## The biaxial strain in the (010) plane at which Co13Rh3 (Cmm2) reaches the target strain normal to the plane

At which biaxial strain in the (010) plane does the strain normal to the plane of Co13Rh3 (Cmm2) reach 1.2 %, within 0.2 %? Calculations with SevenNet-0 in SevenNet are used to find out. Runs can be performed at -2, -1, +1 and +2 % and at no other settings.

The first run, at +1 %, gives -0.9 %. The value so far is too low. Since a crystal that is stretched in a plane usually gets thinner across it, the next setting is -2 %. It gives 1.7 %. A straight line through the last two runs reaches the target at about -1.4 %. The nearest available setting is -1 %, which gives 0.9 %. The search ends without a match. Settings -2 % and -1 % are neighbours, and their results bracket the target of 1.2 %. Neither is within the tolerance. The nearest result is 0.9 %, from -1 %. Linear interpolation places the target at about -1.4 %.